Locating the share of Se replaced by S at which MgSe (NiAs type) reached the desired refractive index

Calculations with PBEsol in VASP 6.6.1 were made to find at which share of Se replaced by S the refractive index of MgSe (NiAs type) would come to 2.393, with a tolerance of 0.010. Calculations could be performed at 0, 16.7, 66.7, 83.3 and 100 %, and at these settings alone.

Starting at 16.7 %, the calculation gave 2.550.

As the result lay above the target and the direction was not yet known, a second run was made at 66.7 %. This gave 2.429.

By a linear estimate through the last two points, the target lay at about 82 %. At 83.3 %, the nearest setting that could be used, the result was 2.388.

The result was therefore close enough to the target of 2.393, and no further runs were made.